Finding a crystal with a chosen effective hole mass among crystals that contain indium

Which of 13 crystals that contain indium has an effective hole mass of 0.743 mₑ, within 0.020 mₑ? To find out, the effective hole mass was calculated for one candidate after another with r2SCAN in VASP. The following table shows the band gap of each candidate, which was obtained in earlier calculations.

| candidate | structure | band gap (eV) |
|---|---|---|
| Rb2KInF6 | Fm-3m | 6.254 |
| Ga3In2B3N8 | Pm | 0.739 |
| GaIn4BN6 | P3 | 0.611 |
| LaSc4InN6 | C2/m | 1.260 |
| Sc6Al3Ga2InN12 | P-1 | 1.667 |
| Ga2In4As3P3 | P1 | 0.663 |
| In3AsP2 | Pmn2_1 | 0.608 |
| Sc2Ga3InN6 | P-3m1 | 1.906 |
| ScAlIn2N4 | P2/m | 1.415 |
| BeIn2P2S | P-6m2 | 0.466 |
| Sc2InN3 | P-3m1 | 1.406 |
| Y2ScAlInN5 | Imm2 | 1.293 |
| YSc2InN4 | C2/m | 1.330 |

In earlier results for crystals that contain indium, the band gap and the effective hole mass mostly rise together, with a larger band gap going with a larger effective hole mass, and this guided the choice. I began with YSc2InN4, which gives 0.601 mₑ. As this is too low, a crystal with a larger band gap was needed, and Sc6Al3Ga2InN12, at 1.667 eV, gives 0.651 mₑ. Since the result is too low, I moved to Sc2Ga3InN6, whose band gap is larger at 1.906 eV, and this gives 0.745 mₑ. Since this is within the tolerance, the search ended here with the crystal that was being looked for, having needed three runs.